### How I found the pressure for a chosen band gap in AlAs (zinc blende)

I wanted to find the pressure at which AlAs (zinc blende) has a band gap of 1.17 eV, give or take 0.01 eV, and used PBEsol in Quantum ESPRESSO 7.5 to get there. For this I'm restricted to runs at 0, 2, 4 and 8 GPa.

First I tried 0 GPa. That gives 1.34 eV. With the first run placed at one end of the range of settings and its result too high, all remaining candidates lie on a single side. Among them, 4 GPa comes next, and it gives 1.25 eV. The straight line through the last two results hits the target around 7.6 GPa. The closest setting is 8 GPa, and that gives 1.17 eV. That is within the tolerance, so I stopped there.

To sum up, here is each run in the sequence I carried them out:

```
pressure (GPa),band gap (eV)
0,1.34
4,1.25
8,1.17
```